This search goes through 8 crystals of space group P4/mmm, calculating the formation energy of each in turn with PW91 in SIESTA, until one reaches -3.219 eV/atom within 0.100 eV/atom.

The mean nearest-neighbour distance of each candidate is known from earlier calculations, as listed below.

| candidate | mean nearest-neighbour distance (Å) |
|---|---|
| ZnCdO2 | 2.2872 |
| Cu2PtW | 2.6626 |
| Sr2LaTaO6 | 2.2678 |
| Cu9Pt2Rh | 2.6151 |
| Sr2TiNbO6 | 2.1472 |
| Al2NiRh | 2.5404 |
| TaNbC2 | 2.2372 |
| SrZrAl2O6 | 1.9989 |

The choice is guided by earlier results for crystals of space group P4/mmm: where the mean nearest-neighbour distance is larger, the formation energy is mostly higher too.

First up: Al2NiRh, with a formation energy of -0.861 eV/atom. Too high. Turning to a smaller mean nearest-neighbour distance, the next candidate is Sr2TiNbO6 (2.1472 Å), which gives -3.202 eV/atom. This is the crystal that was looked for. It meets -3.219 eV/atom, and the search needed two runs.